The search covers 14 crystals of four elements, looking for a band gap of 4.88 eV give or take 0.20 eV. Each candidate is calculated in turn, with HSE06 in the unnamed plane-wave code. Relaxation of the structures was done first, with r2SCAN.

Below are the candidates and their already known mean atomic mass.

```
candidate           mean atomic mass (u)
Hf3TaSiGe (C2)                     136.2
Ga4SbAsP2 (Amm2)                    67.2
ZrMo2CN2 (Imm2)                     53.9
V3Al2WC2 (P3m1)                     51.8
AlGa3InSb5 (R3m)                    96.0
HfSnPb2O6 (P4/mmm)                  80.8
ZnGa2GeN4 (I-42m)                   41.7
SrCaTi2O6 (Amm2)                    31.9
HgPb2TeSe2 (Immm)                  150.1
Al3GaInN5 (R3m)                     33.6
BaNa2SiSe4 (I-42m)                  65.9
ZrHfPb2O6 (Fm-3m)                   78.0
ZnGa2SnN4 (I-42m)                   47.4
SiBPN4 (R3)                         18.0
```

Earlier results for crystals of four elements show that those with a higher mean atomic mass mostly have a smaller band gap. This guides the choice here, though the rule is drawn from crystals of four elements only.

Starting with Al3GaInN5, the result is 2.26 eV.

The result falls short. Choosing a lower mean atomic mass leads to SiBPN4 (18.0 u), which gives 5.64 eV.

Joining the last two points with a straight line gives a mean atomic mass near 21.5 u. SrCaTi2O6, with 31.9 u, is nearest among the rest and gives 3.60 eV.

The search stops here without a result. The target was 4.88 eV. Going by the rule and the values gathered, the mean atomic mass should lie between 18.0 u and 31.9 u, yet no candidate still to be tried falls within those bounds. SiBPN4 came closest, at 5.64 eV.